ScInN2 (R-3m): finding the pressure that gives the wanted density

Using MACE-MPA-0 in MACE, I searched for the pressure at which ScInN2 (R-3m) has a density of 6.803 g/cm³, to within 0.020 g/cm³. The available runs cover 0, 4, 8 and 12 GPa and nothing in between.

My first calculation is at 0 GPa. It gives 6.406 g/cm³.

With the value too low, I used what is known from physics: pressure raises the density. That pointed me to 8 GPa, and the run gave 6.693 g/cm³.

A straight line through the last two runs reaches the target at about 11.1 GPa. The nearest setting available is 12 GPa, which gives 6.813 g/cm³.

This result meets the target within the tolerance, and three runs were enough.